Finding the biaxial strain in the (11-20) plane that gives AlInP2 (P3m1) a target volume per atom

This section searches for the biaxial strain in the (11-20) plane at which AlInP2 (P3m1) has a volume per atom of 24.2 Å³, within 0.1 Å³. The runs use GFN1-xTB in tblite. Results are available for -2, -1, 0, +1 and +2 %, and nowhere in between.

The first run, at −2 %, gives 23.3 Å³. So far the result is too low, and stretching a crystal usually gives it more volume. This points to 0 % as the next setting. It gives 23.8 Å³. Drawing a straight line through the last two results puts the target near +1.6 %. The closest setting on offer, +2 %, gives 24.4 Å³. By a linear estimate from the last two runs, the target lies at about +1.3 %. Running at +1 %, the nearest available setting, gives 24.1 Å³. Since this lies within the tolerance of the target, no further runs are needed.

The table below lists every run described above, in the order in which they were made.

| strain (%) | volume per atom (Å³) |
|---|---|
| −2 | 23.3 |
| 0 | 23.8 |
| 2 | 24.4 |
| 1 | 24.1 |